## Biaxial strain in the (0001) plane needed for a given volume per atom in Pd6SiGe2 (P-6)

Which biaxial strain in the (0001) plane gives Pd6SiGe2 (P-6) a volume per atom of 14.653 Å³, within 0.008 Å³? Runs with PET-MAD-S 1.6 in UPET settle it. Calculations can be done at -3.6, -2.4, -1.2 and 0 % and at no other setting.

The first run, at 0 %, gives 14.803 Å³. The value so far is too high. Since stretching a crystal usually gives it more volume, the next setting is −2.4 %. It gives 14.716 Å³.

A straight line through the last two runs reaches the target at about −4.1 %. The nearest available setting is −3.6 %, which gives 14.651 Å³. This is within the tolerance of the target, so the search ends.

The table below lists all runs in the order they were made.

\begin{tabular}{lr}
\hline
strain (\%) & volume per atom (Å³) \\
\hline
0 & 14.803 \\
-2.4 & 14.716 \\
-3.6 & 14.651 \\
\hline
\end{tabular}